Search over biaxial strain in the (001) plane for a chosen Fermi velocity of FeCoNiPt (Pmmm)

For FeCoNiPt (Pmmm) I look for the biaxial strain in the (001) plane that brings the Fermi velocity to 3.36 ×10⁵ m/s, give or take 0.01 ×10⁵ m/s, using PBE in VASP 6.6.1. I can only run the calculations at -1.6, -0.8, 0, +0.8 and +1.6 %.

Run 1, at 0 %, gives 3.40 ×10⁵ m/s. Too high, and the direction is unknown after one run. Second run at -1.6 %: 3.54 ×10⁵ m/s. From a straight line through the last two runs the target should lie at about +0.46 %. At +0.8 %, the closest I can use, I get 3.34 ×10⁵ m/s. I end the search without a match. 3.36 ×10⁵ m/s lies between the results for 0 % and +0.8 %, which are neighbours, yet both miss by more than the tolerance. +0.8 % comes nearest with 3.34 ×10⁵ m/s. Interpolating linearly between them, I would expect 3.36 ×10⁵ m/s at about +0.53 %.